## Screening of crystals of space group P3m1 that contain phosphorus for a chosen density

To find which of 12 crystals of space group P3m1 that contain phosphorus has a density of 4.9 g/cm³ within 0.1 g/cm³, I calculated the candidates one by one using VASP 6.6.1 at the r2SCAN level.

The following table gives the known mean atomic mass for every candidate.

```
candidate,mean atomic mass (u)
AlGaBP3,33.4
InBPN,42.7
AlBPN,20.7
Al2GaB3P6,28.5
Ta2WMoP4,95.7
AlIn2P2N,55.4
AlIn2Sb2P,88.5
Ga3As2P,65.0
Ga2InAsP2,65.2
Al2Ga4As3P3,54.2
Al3AsPN,33.5
Li3LaAsP,44.3
```

Earlier results show a tendency among crystals of space group P3m1 that contain phosphorus: a higher mean atomic mass mostly goes with a higher density. This served as a guide for the choice.

I began with Ga2InAsP2, which gave 4.7 g/cm³.

This is too low, so I turned to a crystal with a higher mean atomic mass: AlIn2Sb2P, whose mean atomic mass is 88.5 u. It gave 4.9 g/cm³.

With this result inside the tolerance, this crystal is the one sought, found after two runs.